Question: at which biaxial strain in the (001) plane does the in-plane stress of Ba2MnFeO6 (P4/mmm) reach 2.26 GPa, within 0.50 GPa? Calculations with PBEsol in VASP answer it. Only the following settings are available: -1.6, -0.8, +0.8 and +1.6 %.

The first run is at +1.6 %. It gives 4.36 GPa. Because more stretching needs more tensile stress and the current value is too high, the next setting to try is +0.8 %. This yields 2.27 GPa. This lies within the tolerance. The search ends.